### The band gap of SiS2 (Ibam) as a function of biaxial strain in the (001) plane

Goal: a band gap of 2.611 eV for SiS2 (Ibam), within 0.005 eV, by choice of biaxial strain in the (001) plane. The runs are done with PBE+D3(BJ) in the unnamed plane-wave code. Only the settings 0, +0.8, +1.6 and +2.4 % are available for runs.

At +0.8 %, the first calculation yields 2.652 eV. Since the value is too high and the direction is unknown, we try +1.6 %. This gives 2.689 eV. A straight line through the last two points hits the target at about −0.09 %. At 0 %, the closest available, we obtain 2.612 eV. The value is close enough to the target, so the search ends after three runs.